# A crystal with a chosen density from among crystals of space group R-3m

This search covers 13 crystals of space group R-3m and targets a density of 10.51 g/cm³ within 0.30 g/cm³. The density is calculated for each candidate in turn, with PBE in VASP.

The mean atomic mass is already known for each candidate and is listed below.

| candidate | mean atomic mass (u) |
|---|---|
| Zr3SiO | 63.55 |
| GeSn2Se3 | 91.16 |
| TiSnTe3 | 109.88 |
| HgSbSe2 | 120.07 |
| BeAs | 41.97 |
| Ge3Te2S | 84.19 |
| Mg5Se2 | 39.92 |
| Si2N | 23.39 |
| Ge2N | 53.09 |
| Os2H | 127.16 |
| Nb2H3 | 37.77 |
| BeHg | 104.80 |
| Sb3S2 | 85.88 |

Since earlier results for crystals of space group R-3m mostly pair a higher mean atomic mass with a higher density, we choose candidates accordingly.

1. The first result, for Sb3S2, is 5.33 g/cm³.
2. The result is below the target. Next is Os2H, with a higher mean atomic mass of 127.16 u, giving 20.42 g/cm³.
3. By a linear estimate the target lies at a mean atomic mass of about 100.05 u. BeHg (104.80 u) is the nearest candidate left and gives 10.62 g/cm³.

With this result the crystal meets the target of 10.51 g/cm³, and we stop after three runs.